Which of 12 crystals that contain bismuth has a mean nearest-neighbour distance of 2.527 Å, within 0.040 Å? The candidates are calculated one by one with PBEsol in VASP 6.6.1.

The known mean atomic masses of the candidates are listed in the table below.

```
candidate,structure,mean atomic mass (u)
InBiSbAs,R3m,130.1
CaPb2Bi2,P-3m1,174.5
PtBi2,Pa-3,204.3
K2NbBiO6,P4/mmm,47.6
Au4PbBi,F-43m,200.7
BiSbTe2S,R3m,123.6
InAuBi,half-Heusler,173.6
BiTe3,R3m,147.9
PdBi,rock salt,157.7
ZnBiF6,R-3,48.5
MgPdBi,half-Heusler,113.2
BiP6,C2/m,56.4
```

In earlier results for crystals that contain bismuth, the mean atomic mass and the mean nearest-neighbour distance mostly rise together: a higher mean atomic mass goes with a larger mean nearest-neighbour distance. This is used to select candidates.

For InAuBi, the first candidate, the calculated mean nearest-neighbour distance is 2.936 Å. This is too high, so a crystal with a lower mean atomic mass is taken next: MgPdBi, whose mean atomic mass is 113.2 u. It gives 2.784 Å. With the value too high, BiP6 is chosen next for its lower mean atomic mass of 56.4 u. Its result is 2.353 Å. After three runs, no crystal satisfying the criterion has been found. The results obtained and the rule that directed the search indicate a mean atomic mass in the range from 56.4 u to 113.2 u for the wanted crystal. No candidate that has not yet been tried lies in this range. The nearest value recorded is 2.353 Å, for BiP6.